9 crystals that contain aluminium are candidates. Target minimum direct gap: 0.9 eV, within 0.1 eV. Each is calculated in turn with PBEsol in VASP 6.6.1. The table gives the formation energy of each candidate, taken from earlier calculations.

| candidate | structure | formation energy (eV/atom) |
|---|---|---|
| LaAlBi2O6 | Pmn2_1 | -2.14 |
| AlGaTlP3 | Imm2 | -0.23 |
| LuScAlInO6 | R3 | -2.94 |
| ZnAl4SnO8 | C2/m | -2.31 |
| MgAl3GaCdO8 | R3m | -2.59 |
| TaAlPb2O6 | P4/mmm | -2.31 |
| AlGa3As3P | Amm2 | -0.35 |
| Y3Al3Ga2N8 | Pm | -1.18 |
| TaAlO4 | P-42_1m | -2.91 |

The choice is guided by earlier results for crystals that contain aluminium: where the formation energy is higher, the minimum direct gap is mostly smaller. Beginning with LaAlBi2O6, the result is 2.2 eV. To bring the result down, Y3Al3Ga2N8 was tried, having a higher formation energy of -1.18 eV/atom. It gives 1.9 eV. This is too high, so a crystal with a higher formation energy is taken next: AlGaTlP3, whose formation energy is -0.23 eV/atom. It gives 0.8 eV. It is within tolerance, so this is the crystal sought.